**Searching films that contain gallium for a given band gap**

Which of 11 films that contain gallium has a band gap of 1.892 eV, within 0.070 eV? The band gap was calculated for one candidate at a time with PBEsol in the unnamed plane-wave code. Values of the mean nearest-neighbour distance from earlier calculations are available for all candidates and are shown in the table.

```
candidate	crystal structure	film	mean nearest-neighbour distance (Å)
Ga2InAsP2(010)	Imm2	6.0 Å	2.401
Zr2Ga(101)	I4/mcm	4.2 Å	2.792
GaN(11-20)	wurtzite	4.8 Å	1.871
Al3GaO6(11-20)	R-3	7.3 Å	1.784
ScGa2N3(110)	–	10 Å, Sc at the surface	1.951
GaIn3N4(11-20)	R3m	5.2 Å	2.009
Al3GaIn2N6(10-10)	–	9 Å, In at the surface	1.931
Ga2In3As5(11-20)	R3m	6.3 Å	2.517
TiGa3(111)	Cu3Au type	4.5 Å	2.670
YGaO3(001)	C2/m	18.1 Å	1.929
GaIn3AsN3(11-20)	P3m1	3.6 Å	2.044
```

The selection is guided by earlier results for films that contain gallium: in these, a larger mean nearest-neighbour distance mostly goes with a smaller band gap.

For Ga2In3As5(11-20), the first candidate, the calculated band gap is 0.324 eV. The next candidate is ScGa2N3(110), selected for its smaller mean nearest-neighbour distance of 1.951 Å, since the previous value was too low. Its result is 1.192 eV. As the result falls short of the target, the search moves to a smaller mean nearest-neighbour distance. The next candidate, GaN(11-20) (1.871 Å), yields 1.311 eV. The value lies below the target. Al3GaO6(11-20), whose mean nearest-neighbour distance is smaller at 1.784 Å, is therefore calculated next and gives 3.220 eV. With four runs completed, the search is closed without a result. The wanted crystal is expected to have a mean nearest-neighbour distance somewhere between 1.784 Å and 1.871 Å, according to the results and the rule followed throughout, and no untried candidate meets this condition. The closest value was 1.311 eV, found for GaN(11-20).